This entry documents a search among 13 crystals of two elements for a minimum direct gap of 7.047 eV (tolerance 0.100 eV), evaluating candidates individually with PBEsol+D3(BJ) in SIESTA.

For reference, the mean nearest-neighbour distances of the candidates, taken from earlier calculations, are as follows.

```
candidate     structure  mean nearest-neighbour distance (Å)
Ga2O3              Cmcm                               1.9750
MgSe             P6_3mc                               2.5612
MgTe                R3m                               2.7596
CdS            wurtzite                               2.5055
Al2O3               R3m                               1.8595
Na2S       antifluorite                               2.7760
AgCl          rock salt                               2.6996
Li2S       antifluorite                               2.4238
PF5            P6_3/mmc                               1.5841
Bi2S3              R-3m                               2.7792
Mg2Ge      antifluorite                               2.7360
ZnO           rock salt                               2.1136
AlN         zinc blende                               1.8881
```

For crystals of two elements, earlier results indicate that mean nearest-neighbour distance and minimum direct gap mostly move in opposite directions. Candidates with a larger mean nearest-neighbour distance are therefore expected to have a smaller minimum direct gap.

The search starts with MgSe, which gives 2.760 eV. Since the result is below target, PF5 is chosen for its smaller mean nearest-neighbour distance of 1.5841 Å. It gives 7.094 eV. This crystal is the one that was sought, and the search ends here.